Here the search runs over 13 crystals of space group Amm2: the aim is a formation energy of -2.5563 eV/atom, within 0.1000 eV/atom, and each candidate is calculated on its own with LDA in GPAW. The volume per atom of every candidate is known from earlier calculations and is listed here.

| candidate | volume per atom (Å³) |
|---|---|
| Mg3Hf3Tl2 | 20.502 |
| TaSi | 15.306 |
| Hf2Ti7 | 16.983 |
| TiGeO3 | 11.587 |
| CaHfSi2 | 18.618 |
| TiNbSi4 | 14.024 |
| VSbO5 | 12.152 |
| Si7Sn | 21.233 |
| WMoSi2Ge2 | 13.849 |
| Sr2HfTiO6 | 12.636 |
| Al4Sb3P | 26.090 |
| KNbS3 | 22.027 |
| Al5In3As8 | 24.035 |

Previous results for crystals of space group Amm2 suggest a useful rule: where the volume per atom is larger, the formation energy is mostly higher too. The search makes use of this. The search opens with KNbS3, and the result is -1.1326 eV/atom. Too high, so we turn to a smaller volume per atom, choosing TaSi (15.306 Å³), which gives -0.3363 eV/atom. The result for TaSi is further from the target than before, against the rule of thumb, which means the volume per atom does not tell the whole story. The search goes on regardless. To bring the value down, the next choice has a smaller volume per atom: TiGeO3, at 11.587 Å³, giving -2.4918 eV/atom. This is the crystal being sought, so the search ends here.